Determination of the biaxial strain in the (0001) plane that gives SiC (P6_3mc) a prescribed density

This entry determines the biaxial strain in the (0001) plane at which SiC (P6_3mc) attains a density of 3.351 g/cm³, within a tolerance of 0.007 g/cm³. The calculations use Tersoff and were run in LAMMPS 22 Jul 2025. The available settings are restricted to -2.4, -1.6, -0.8 and 0 %, and no intermediate values can be computed.

The first run, at -0.8 %, gives 3.261 g/cm³. The next run uses -1.6 % and gives 3.307 g/cm³. This setting was chosen because the value so far was too low, and stretching a crystal usually lowers its density. On a linear estimate from the preceding two runs, the target should be met near -2.37 %. The next run is at -2.4 %, the nearest setting available, and gives 3.354 g/cm³. This value lies within the tolerance, so no further runs are needed.